Choosing the biaxial strain in the (001) plane that gives Na2TaNbO6 (P4/mmm) a wanted band gap

For Na2TaNbO6 (P4/mmm), where does the band gap hit 1.74 eV, to within 0.01 eV, as we vary the biaxial strain in the (001) plane? We find out with PBE in GPAW 26.7.0. Now, runs can be done at -3, -2, -1 and 0 %, but not at any other setting.

Beginning at 0 %, the result is 1.67 eV. An extreme setting was tried first, and its value is too low. The search therefore moves to the remaining side, starting with −1 %, which yields 1.71 eV. Drawing a straight line through the last two points puts the target near −1.8 %, so we go to −2 %, the closest available setting, and get 1.74 eV. That is within the tolerance of the target, so the search stops here.